### Finding the biaxial strain in the (001) plane that gives ReO3 (ReO3 type) the wanted density

Using SIESTA with PBE, I searched for the biaxial strain in the (001) plane at which the density of ReO3 (ReO3 type) comes to 7.35 g/cm³, within 0.03 g/cm³. For this check, the available settings are -2.4, -1.2, 0, +1.2 and +2.4 %, so the answer has to come from one of those.

Starting point 0 %, result 7.19 g/cm³.

The value so far is too low. Since stretching a crystal usually lowers its density, the next run goes to -1.2 %, which gives 7.35 g/cm³. Good enough. The search ends here, after two runs in total.